Using PBEsol in Quantum ESPRESSO 7.5, we look for the pressure that brings the band gap of ZnAg2SnS4 (I-42m) to 0.26 eV, within 0.01 eV. Only the settings 1.5, 3, 4.5 and 6 GPa are available for runs.

We start at 4.5 GPa, which gives 0.23 eV. Too low, then, and with one run there is no telling which direction helps. A run at 6 GPa follows and yields 0.26 eV. That is within the tolerance, and the search is complete.